We are looking for an electron affinity of 3.94 eV, within 0.09 eV, among 9 films with (11-20) faces. The electron affinity is calculated for one crystal at a time, with HSE06@PBE in GPAW. The structures used here were relaxed beforehand with PBE. The table below lists the band gap of each candidate, known from earlier calculations.

| candidate | crystal structure | film | band gap (eV) |
|---|---|---|---|
| BaGeF6(11-20) | R-3m | 3.7 Å | 8.152 |
| CdHgTeS(11-20) | – | 8 Å, Te at the surface | 1.379 |
| Al2O3(11-20) | R-3c | 9.6 Å | 4.974 |
| AlGa2As2P(11-20) | P3m1 | 4.0 Å | 2.529 |
| CaHCl(11-20) | P6_3/mmc | 7.7 Å | 4.680 |
| GaBP2(11-20) | P3m1 | 7.1 Å | 1.660 |
| InAlN2(11-20) | P3m1 | 8.3 Å | 1.976 |
| SnPbSeS(11-20) | R3m | 4.3 Å | 1.954 |
| Sr2SO(11-20) | R-3m | 7.9 Å | 3.186 |

To choose the next candidate, we use a trend from earlier results for films with (11-20) faces: where the band gap is larger, the electron affinity is mostly smaller. The first candidate is BaGeF6(11-20). Its electron affinity comes out as 2.47 eV. This is too low, so a crystal with a smaller band gap is chosen next: Al2O3(11-20), with a band gap of 4.974 eV. It gives 3.32 eV. Using a linear estimate through the last two points, we aim for a band gap of about 2.656 eV. That leads us to AlGa2As2P(11-20), with 2.529 eV, and the result is 3.38 eV. Since the result is too low, CdHgTeS(11-20) comes next. Its band gap of 1.379 eV is smaller. The calculation gives 3.93 eV. This crystal meets the target, and we have found it after four runs.